The question is at which biaxial strain in the (001) plane the mean nearest-neighbour distance of Cu2ZnSnSe4 (I-4) reaches 2.4304 Å, within 0.0010 Å. It is answered by calculations with PET-MAD-S 1.6 in UPET. At settings other than -2, -1, 0, +1 and +2 %, no runs could be done.

The calculation at 0 % serves as a starting point and gives 2.4427 Å. The current result is too high, and stretching a crystal usually moves its atoms apart. This fixes the side on which the next setting is chosen. At −1 % the calculation gives 2.4365 Å. A linear estimate from the last two results places the target near −2.0 %. The run is made at −2 %, the closest available setting, and yields 2.4306 Å. The deviation from the target is now within the tolerance, and the search is concluded.